# Which of the crystals of the NiAs type has the wanted lattice parameter a

The aim is a lattice parameter a of 3.264 Å, within 0.040 Å, among 14 crystals of the NiAs type. Each candidate gets its own r2SCAN+D3(BJ) calculation in VASP 6.6.1. Known mean atomic mass for all candidates:

```
candidate  mean atomic mass (u)
CuSn                      91.13
LuS                      103.52
AsTe                     101.26
GeC                       42.32
GaS                       50.89
CdSe                      95.69
AsS                       53.49
ZnSe                      72.18
AuSn                     157.84
GaSe                      74.35
GaTe                      98.66
InTe                     121.21
BeS                       20.54
BeSe                      43.99
```

Earlier results for crystals of the NiAs type show that those with a higher mean atomic mass mostly have a larger lattice parameter a. This guides the choice among the candidates.

For BeSe, the first candidate, the calculated lattice parameter a is 3.490 Å. The result lies above the target, so the search moves to a lower mean atomic mass. BeS, at 20.54 u, gives 3.279 Å. This is the crystal we were looking for, so the search stops here.